**Finding the strain along [001] under uniaxial stress that gives ZnPt6Sn (P4/mmm) a chosen uniaxial stress**

For ZnPt6Sn (P4/mmm), we search for the strain along [001] under uniaxial stress that gives a uniaxial stress of 4.288 GPa, within 0.400 GPa, using PBEsol as implemented in SIESTA. We compute this quantity only at -2.4, -1.2, +1.2 and +2.4 %.

A first calculation at -1.2 % gives -1.709 GPa. With the current value too low, we turn to +1.2 %, because more stretching needs more tensile stress. This run yields 1.980 GPa.

From a linear estimate, the target lies at about +2.7 %. The nearest setting we can use is +2.4 %, and it yields 4.139 GPa. The result meets the tolerance, and no further runs are needed.